At which strain along [001] under uniaxial stress does the density of BaTe (rock salt) reach 4.874 g/cm³, within 0.009 g/cm³? We answer this with PET-OMat-S calculations in UPET. The available runs cover -2.4, -1.2, 0, +1.2 and +2.4 % and no other settings.

The search begins at 0 %, with a result of 4.936 g/cm³. The value so far is too high. Since stretching a crystal usually lowers its density, the search moves to +2.4 %, which gives 4.847 g/cm³. A straight line through the last two runs reaches the target at about +1.7 %. The nearest available setting is +1.2 %, which gives 4.892 g/cm³. The target of 4.874 g/cm³ lies between the results for +1.2 % and +2.4 %, which are neighbouring settings, but neither result falls within the tolerance. The closest is +1.2 %, with 4.892 g/cm³. A straight line between the two results reaches the target at about +1.7 %.